Crystals that contain scandium: screening for a target formation energy

Which of 8 crystals that contain scandium has a formation energy of −1.07 eV/atom, within 0.09 eV/atom? We calculate the formation energy one candidate at a time with PBEsol in the unnamed code.

The candidates and their mean nearest-neighbour distances, known from earlier calculations, appear in the table.

```
candidate    structure  mean nearest-neighbour distance (Å)
Sc4Te3Se3           Pm                               2.7920
ScInN2           Fd-3m                               2.2610
MgScAu2        Heusler                               2.8606
ScInPdPt         F-43m                               2.8106
YSc3O6          Pmn2_1                               2.1188
Sc4AlN5           C2/m                               2.1690
ScAlIn4As5N       P3m1                               2.4415
LiScO2        P6_3/mmc                               1.8512
```

For crystals that contain scandium, earlier results show that the formation energy mostly rises with the mean nearest-neighbour distance, with a larger mean nearest-neighbour distance giving a higher formation energy. This steers the search. The first candidate is YSc3O6, and its formation energy comes out at −3.47 eV/atom. The result is too low, so we move to a crystal with a larger mean nearest-neighbour distance: MgScAu2, with 2.8606 Å. It gives −0.76 eV/atom. By linear estimate from the last two results, the target lies near a mean nearest-neighbour distance of 2.7757 Å. The closest remaining candidate, Sc4Te3Se3 at 2.7920 Å, gives −1.39 eV/atom. A linear estimate from the last two results suggests a mean nearest-neighbour distance of roughly 2.8268 Å. The closest remaining candidate is ScInPdPt, with 2.8106 Å, whose calculation yielded −0.92 eV/atom. This report ends the search with no match. The results and the search rule narrow the mean nearest-neighbour distance of the wanted crystal to a range from 2.7920 Å to 2.8106 Å. The candidates we have not yet tried all lie outside that range. Of the results we have, ScInPdPt's −0.92 eV/atom comes closest.